### Finding the biaxial strain in the (001) plane at which TiSiO4 (F-43m) reaches a given maximum zone-centre phonon frequency without LO shift

For TiSiO4 (F-43m), a maximum zone-centre phonon frequency without LO shift of 1060.2 cm⁻¹ is wanted, with a tolerance of 2.0 cm⁻¹. The biaxial strain in the (001) plane is changed from run to run, and the maximum zone-centre phonon frequency without LO shift is calculated each time with PBEsol in VASP 6.6.1. Calculations can be run only at the following settings: -1.5, 0, +1.5 and +3 %.

At 0 %, the first run gives 1070.7 cm⁻¹. The result is too high, but with only one run it is not known which way the setting should be changed. A second run is therefore made at +3 %, and 1046.8 cm⁻¹ is obtained. The next setting is found with a straight line through the last two runs, which meets the target at about +1.3 %. At +1.5 %, the nearest setting available, a value of 1059.0 cm⁻¹ is obtained. This is within the tolerance, so the search is complete.